The strain along [001] under uniaxial stress at which Na2HgSnTe2S2 (Fmm2) reaches a given volume per atom

We seek the strain along [001] under uniaxial stress at which Na2HgSnTe2S2 (Fmm2) has a volume per atom of 32.448 Å³, to within 0.007 Å³, and determine it with PET-MAD-S 1.6 calculations in UPET 0.3.1. For this question the available settings are 0, +0.5, +1 and +1.5 %, and the answer must be drawn from among them.

We begin at +1 % and obtain 32.503 Å³.
It helps here to recall that stretching a crystal usually gives it more volume. The value obtained so far is too high, so the next run uses +0.5 %, on the side this indicates, and yields 32.452 Å³.
This lies within the tolerance of the target, so the search ends after two runs.